## Finding a crystal with a given mean nearest-neighbour distance among crystals that contain vanadium

The search covers 15 crystals that contain vanadium. Sought: a mean nearest-neighbour distance of 2.028 Å within 0.030 Å, calculated with r2SCAN in the unnamed plane-wave code, one candidate per run.

The mean atomic mass is already known for each candidate:

| candidate | mean atomic mass (u) |
|---|---|
| V3CN2 (Amm2) | 32.1 |
| Nb7V (I4/mmm) | 87.7 |
| ScTaVAlO8 (I-4) | 36.0 |
| HfV3N4 (P4/mmm) | 48.4 |
| YV2GaO8 (I-4) | 32.4 |
| Nb2VC3 (P-3m1) | 45.5 |
| NbV5C3 (P31m) | 42.6 |
| NbVSe4 (P2_1/c) | 76.6 |
| VW3Si6Ge2 (C2/m) | 76.4 |
| VWO4 (P2_1/m) | 49.8 |
| V2Mo8Si3Ge3 (C2) | 73.2 |
| VMoN2 (P-6m2) | 43.7 |
| ZrV2C (Cmcm) | 51.3 |
| HfVWC3 (P3m1) | 74.9 |
| LuVO4 (I4_1/a) | 48.3 |

The choice of candidate relies on earlier results for crystals that contain vanadium, in which a higher mean atomic mass mostly came with a larger mean nearest-neighbour distance.

For YV2GaO8, calculated first, the result is 1.798 Å. A higher mean atomic mass should raise the result. Candidate Nb2VC3 (45.5 u) gives 2.174 Å. The last two results, joined by a straight line, place the target near a mean atomic mass of 40.4 u. Of the remaining candidates, NbV5C3 (42.6 u) is closest. Result 2.019 Å. The target was 2.028 Å, and this crystal meets it. Search stopped after three runs.